# Screening crystals that contain fluorine for a target effective electron mass

Among 14 crystals that contain fluorine, the task is to find a crystal whose effective electron mass is 0.51 mₑ to within 0.01 mₑ. The effective electron mass is calculated with PBE+D3, in SIESTA, candidate by candidate. Earlier calculations give the following minimum direct gap for each candidate.

```
candidate,structure,minimum direct gap (eV)
CsNaF2,P4/mmm,4.2
CsCdF3,cubic perovskite,4.2
NaMgF3,Pnma,6.6
BaCaBr2F2,R3m,5.0
MgZnPF,P-6m2,0.3
CdF2,fluorite,3.5
BaBrF,P4/nmm,5.2
CsLiZnF4,P4/mmm,5.0
BaClF,P4/nmm,5.9
MgZnF4,I4_1/amd,4.6
CsRbF2,P4/mmm,5.3
BaSnF4,P4/nmm,3.6
BaIF,P4/nmm,4.2
Ag2BrF,P4/nmm,1.8
```

For crystals that contain fluorine, earlier data link a larger minimum direct gap to a larger effective electron mass in most cases, and this steers the selection.

First comes Ag2BrF. Its effective electron mass is 0.28 mₑ. Too low, so the search moves to a larger minimum direct gap and takes BaCaBr2F2, with 5.0 eV. The result is 0.51 mₑ. This crystal is the one sought, and the search ends.